Targeting a given formation energy within crystals of space group P4mm

The search covers 11 crystals of space group P4mm, with the aim of finding a formation energy of -0.35 eV/atom (tolerance 0.04 eV/atom). Candidates were calculated one after another with r2SCAN+rVV10 in VASP. The following table lists the known mean atomic mass of each candidate.

\begin{tabular}{lr}
\hline
candidate & mean atomic mass (u) \\
\hline
GePbSe2 & 109 \\
In2BiSb & 140 \\
MgSn5Se6 & 91 \\
Na2Cu2TeSe & 63 \\
Cd4TeSeS2 & 90 \\
ZnCdGeO3 & 50 \\
Zn2GeSn3O6 & 55 \\
GaCuO2 & 41 \\
CrReO6 & 42 \\
LiNbSe3 & 67 \\
GaAuO2 & 75 \\
\hline
\end{tabular}

For crystals of space group P4mm, earlier results indicate that the formation energy tends to be higher when the mean atomic mass is higher. This was used to select the next candidate. For GaCuO2, the first candidate, the calculated formation energy is -0.92 eV/atom. This is below the target, so a crystal with a higher mean atomic mass was chosen next: GaAuO2, whose mean atomic mass is 75 u. It gives -0.37 eV/atom. This crystal is the one sought, and the search ends after two runs.